Among 11 crystals of space group I4/mmm that contain platinum, one with a Debye temperature of 454.92 K, within 9.00 K, is sought. Calculations use PET-OMat-S in UPET, one candidate per run. Known volumes per atom of the candidates, from earlier calculations, are as follows.

```
candidate,volume per atom (Å³)
Pd5Pt3,15.34
TaAl2Pt,15.95
Fe4Pt,12.66
MnFeNi4Pt2,12.52
AlCuPt2,14.09
Co3Pt2Si10,14.10
Fe2NiPt,11.79
Co2NiPt,12.16
Al2Ni5Pt,11.98
Pd3Pt5,15.43
Cu8Pt,12.29
```

The choice of candidate follows a trend seen in earlier results for crystals of space group I4/mmm that contain platinum. There, a larger volume per atom mostly comes with a lower Debye temperature.

1. Starting with Fe4Pt, the calculated Debye temperature is 335.14 K.
2. Since the value falls short of the target, Fe2NiPt is chosen next for its smaller volume per atom of 11.79 Å³. Result: 451.65 K.

This crystal is the one sought. The search is complete.